This section follows a search for the thickness of a film with (11-20) faces that gives MgCdSeS (P3m1) a minimum direct gap of 2.33 eV, within 0.02 eV, the minimum direct gap being calculated with PBEsol in VASP. It should be kept in mind that the available settings are restricted to 6.2, 8.3, 10.4 and 12.5 Å, and no calculation can be performed between or beyond them.

The first run, at 12.5 Å, gives 1.88 eV. The search began at an end of the available settings, where the result proved too low. With every remaining option on the opposite side, the natural next step was 10.4 Å, and it produced 1.99 eV. Moving on in the same direction, as the last step did not go far enough, we reach 8.3 Å, where the calculation gives 2.18 eV. This is closer, though not yet close enough, so we continue in the same direction to 6.2 Å, where the result is 2.32 eV. The value is within the tolerance, so the search stops at this point.